We search 12 crystals that contain silicon for a mean nearest-neighbour distance of 1.9188 Å, with a tolerance of 0.0300 Å, calculating one candidate at a time with SevenNet-0 in SevenNet.

The table below lists the mean atomic mass of each candidate, which is already known.

| candidate | mean atomic mass (u) |
|---|---|
| CaPd2Si2 (I4/mmm) | 61.8 |
| IrSi2 (fluorite) | 82.8 |
| NiRuSi4 (R-3m) | 45.4 |
| WSi2 (fluorite) | 80.0 |
| In2Si2O7 (C2/m) | 36.2 |
| Si4GeC3 (Amm2) | 27.6 |
| Hf2TaNi2Si3 (Cm) | 92.4 |
| TiWSi2Ge2 (F222) | 72.2 |
| HfTiSi4 (Amm2) | 56.4 |
| Si7GeC8 (P3m1) | 22.8 |
| Si3SnO8 (R3m) | 27.6 |
| HfPdSi (Pnma) | 104.3 |

Previous work on crystals that contain silicon shows that a higher mean atomic mass mostly comes with a larger mean nearest-neighbour distance, which gives us a sensible order in which to try the candidates.

We start with TiWSi2Ge2. Its mean nearest-neighbour distance is calculated to be 2.5905 Å. Too high. A lower mean atomic mass should help, so Si7GeC8 is next, with a mean atomic mass of 22.8 u. It gives 1.9018 Å. This is the crystal we were looking for, so the search stops here.